The task is to find the share of Ti replaced by V at which the density of TiCr2 (cubic Laves) reaches 6.839 g/cm³, within 0.030 g/cm³. Calculations with MACE-MPA-0 in MACE 0.3.16 answer this. Calculations are available only at 0, 37.5, 62.5, 75 and 100 %.

The search starts at 0 %. The result is 6.205 g/cm³. A value that is too low came from the first run. That run used a setting at the end of the range. The remaining candidates all lie on one side. 62.5 % comes next. The result is 6.570 g/cm³. The change was in the right direction but too small. So the search moves on to 100 %. The value there is 6.830 g/cm³. At 100 % the value of 6.830 g/cm³ lies close enough to 6.839 g/cm³. The search stops after three runs.